Goal: a density of 7.811 g/cm³ (within 0.010 g/cm³) for Zr12MnCoTe4 (P-62m), reached by changing the biaxial strain in the (0001) plane. Calculations were done with LDA in Quantum ESPRESSO. Only the settings 0, +1, +2 and +3 % were available for the runs.

A first run was made at 0 % and gave 7.901 g/cm³. Because stretching a crystal usually lowers its density and the last result was too high, the next setting followed directly: +2 %. Its run gave 7.718 g/cm³. A straight line through the last two runs reached the target at about +1.0 %. The nearest available setting was +1 %, which gave 7.809 g/cm³. That result met the target of 7.811 g/cm³, and no further runs were made.